The biaxial strain in the (0001) plane is varied until the density of NbFeSe4 (P-6m2) equals 6.232 g/cm³ to within 0.020 g/cm³. Each run is a calculation with rev-vdW-DF2 in VASP. The set of admissible settings is restricted to -2.4, -1.2, 0, +1.2 and +2.4 %.

An initial calculation at 0 % yields 6.338 g/cm³. The present value is too high. As stretching a crystal usually lowers its density, the appropriate next setting is +2.4 %. The calculation at this setting gives 6.111 g/cm³. A straight line through the last two runs reaches the target at about +1.1 %. The nearest available setting is +1.2 %, which gives 6.225 g/cm³. The deviation from 6.232 g/cm³ is within the tolerance. The search is therefore complete after three runs.